Rh (hcp): setting the transverse strain with the strain along [0001] under uniaxial stress

Using PBE in SIESTA, we look for the strain along [0001] under uniaxial stress that brings the transverse strain of Rh (hcp) to -0.134 %, with a tolerance of 0.030 %. The available settings are limited to -1, -0.5, +0.5 and +1 %.

The first run, at -0.5 %, gives 0.162 %. Our current value is too high, and a crystal that is stretched in one direction usually shrinks across it. The search therefore moves to +1 %, which gives -0.270 %. From a straight line through the previous two runs, the estimate is about +0.53 %. The next run is at +0.5 %, as near to it as we can get, giving -0.136 %. This lies within the tolerance around the target of -0.134 %, and the search stops after three runs.

Here is a summary of all the runs above, kept in the order in which they were carried out.

| strain (%) | transverse strain (%) |
|---|---|
| -0.5 | 0.162 |
| 1 | -0.270 |
| 0.5 | -0.136 |